Which of 9 films with (11-20) faces that contain arsenic has a surface energy of 0.312 J/m², to within 0.009 J/m²? The surface energy is obtained candidate by candidate from CHGNet 0.3.0 calculations in the chgnet package.

Values of mean nearest-neighbour distance for the candidates, obtained in earlier calculations, are collected in the table below.

\begin{tabular}{lrrr}
\hline
candidate & crystal structure & film & mean nearest-neighbour distance (Å) \\
\hline
In2SbAs(11-20) & R3m & 6.7 Å & 2.675 \\
GaInSbAs(11-20) & R3m & 8.6 Å & 2.571 \\
Ga3Sb2As(11-20) & P3m1 & 6.3 Å & 2.544 \\
Al5As3P2(11-20) & R3m & 4.0 Å & 2.380 \\
SrZn2As2(11-20) & P-3m1 & 4.3 Å & 2.607 \\
NaSn2As2(11-20) & R-3m & 4.1 Å & 2.701 \\
Al3SbAs2(11-20) & P3m1 & 6.2 Å & 2.473 \\
AlGa2As3(11-20) & P3m1 & 4.0 Å & 2.406 \\
CaCd2As2(11-20) & P-3m1 & 8.9 Å & 2.761 \\
\hline
\end{tabular}

Earlier results for films with (11-20) faces that contain arsenic show that those with a larger mean nearest-neighbour distance mostly have a lower surface energy. This trend guides the choice of candidates.

1. The search begins with Al5As3P2(11-20), whose surface energy comes out as 0.490 J/m².
2. Since the result is too high, SrZn2As2(11-20) is chosen next for its larger mean nearest-neighbour distance (2.607 Å). Its calculation yields 0.311 J/m².

This crystal thus meets the target of 0.312 J/m² within the tolerance and ends the search after two runs.